Which of 8 crystals that contain aluminium has an effective electron mass of 0.12 mₑ, within 0.01 mₑ? The effective electron mass was calculated for one candidate at a time with PBE in VASP 6.6.1.

Values of the minimum direct gap from earlier calculations are available for all candidates and are shown in the table.

```
candidate          minimum direct gap (eV)
HfAl2PbO6 (Imm2)                     3.393
SrHfAl6O12 (C2)                      3.448
AlBiO3 (R-3c)                        2.706
Mg2Al2GaInO8 (Pm)                    2.748
Al8As7P (Pm)                         1.467
LiAlC (P6_3/mmc)                     1.836
Y2Al5BN8 (P3m1)                      2.248
Sc2AlIn3N6 (Fmmm)                    1.036
```

Among crystals that contain aluminium, a larger minimum direct gap has in earlier results mostly gone together with a larger effective electron mass, and the search makes use of this.

1. The value obtained for Mg2Al2GaInO8, the starting candidate, is 0.30 mₑ.
2. The next candidate is LiAlC, selected for its smaller minimum direct gap of 1.836 eV, since the previous value was too high. Its result is 0.29 mₑ.
3. The value lies above the target. Al8As7P, whose minimum direct gap is smaller at 1.467 eV, is therefore calculated next and gives 0.32 mₑ.
4. With Al8As7P, the result departed from the target despite the rule of thumb. Other factors besides the minimum direct gap evidently play a part, and the search goes on. As the result exceeds the target, the search moves to a smaller minimum direct gap. The next candidate, Sc2AlIn3N6 (1.036 eV), yields 0.12 mₑ.

This crystal meets the target within the tolerance and is the one sought.